Which of 16 crystals that contain barium has a mean nearest-neighbour distance of 3.55 Å, within 0.04 Å? The candidates are calculated one by one with PBE in VASP.

The table below lists the candidates together with their mean atomic masses, which are already known.

| candidate | structure | mean atomic mass (u) |
|---|---|---|
| BaCaMn2O6 | Fm-3m | 38.3 |
| BaCaTi2O6 | I4mm | 36.9 |
| BaGe3 | R-3m | 88.8 |
| Ba2AgAuP2 | P-6m2 | 106.9 |
| BaO | P6_3/mmc | 76.7 |
| BaYbPI | R3m | 117.1 |
| BaNaGa2InP4 | P-42m | 59.8 |
| BaCaAu2Si2 | Pmm2 | 104.6 |
| BaI2 | P-62m | 130.4 |
| Ba2ZrSnO6 | Fm-3m | 58.1 |
| Ba2Ge2SO5 | Pmm2 | 53.2 |
| BaCuO2 | Cmcm | 58.2 |
| BaCaHf2O6 | Imm2 | 63.0 |
| Ba2TiCrO6 | P4/mmm | 47.1 |
| Ba2Sc3Au3O8 | R32 | 70.5 |
| Ba3Hf2TaO9 | P4/mmm | 72.9 |

Within crystals that contain barium, earlier results show a larger mean nearest-neighbour distance mostly accompanying a higher mean atomic mass, which guides the selection.

For BaGe3, the first candidate, the calculated mean nearest-neighbour distance is 2.90 Å.

This is too low, so a crystal with a higher mean atomic mass is taken next: BaI2, whose mean atomic mass is 130.4 u. It gives 3.58 Å.

The result matches the target of 3.55 Å, so this is the crystal that was looked for.